**A search through crystals of space group R-3m for a wanted value of maximum atomic spin moment**

Problem: among 14 crystals of space group R-3m, find one with a maximum atomic spin moment within 0.10 μB of 0.90 μB. Method: PBE, in VASP, calculating one candidate after another. Before these calculations, the structures were relaxed with a different method, PBEsol.

The table below lists the density of states near the Fermi level for each candidate, taken from earlier calculations.

\begin{tabular}{lr}
\hline
candidate & DOS within 0.2 eV of the Fermi level (states/eV per atom) \\
\hline
NiPt & 1.4 \\
HfVO4 & 0.5 \\
NiPd & 1.5 \\
Mn2SeO & 0.5 \\
Ni3Au & 1.4 \\
CoPd & 1.1 \\
In2FeCu4Mo & 0.8 \\
Ni3Pd4 & 1.6 \\
HfVS4 & 0.4 \\
NbCrN2 & 0.5 \\
Mn3CuO4 & 0.5 \\
CoRu & 1.4 \\
Co3PtSiS2 & 0.7 \\
AlCo & 0.9 \\
\hline
\end{tabular}

We can be guided by a trend seen before in crystals of space group R-3m: those with a higher density of states near the Fermi level mostly have a smaller maximum atomic spin moment.

Our first choice is Mn2SeO, which gives 3.78 μB.

This is too high, so we turn to a crystal with a higher density of states near the Fermi level: Ni3Pd4, with 1.6 states/eV per atom. It gives 0.88 μB.

That matches the target of 0.90 μB, and the search is complete.